To find which of 8 crystals of space group R3 that contain oxygen has a minimum optical phonon frequency of 202 cm⁻¹ within 3 cm⁻¹, I calculated the candidates one by one using VASP 6.6.1 at the PBE level.

Earlier calculations give the volume per atom for every candidate, as shown below.

| candidate | volume per atom (Å³) |
|---|---|
| Li2PbTeO6 | 11.42 |
| AlIn3O6 | 11.97 |
| Li2ZrMoO6 | 11.04 |
| Mg2ZrSiO6 | 10.23 |
| Mg2SiSnO6 | 10.29 |
| Li2SnTeO6 | 10.76 |
| Li2NbAsO6 | 10.68 |
| Li2GeTeO6 | 9.79 |

Among crystals of space group R3 that contain oxygen, a larger volume per atom has mostly gone with a lower minimum optical phonon frequency in earlier results. This guided the choice of candidates.

A first calculation for Mg2SiSnO6 gave 189 cm⁻¹. This is too low, so I turned to a crystal with a smaller volume per atom: Mg2ZrSiO6, whose volume per atom is 10.23 Å³. It gave 203 cm⁻¹. This crystal is the one that was sought, and the search ended after two runs.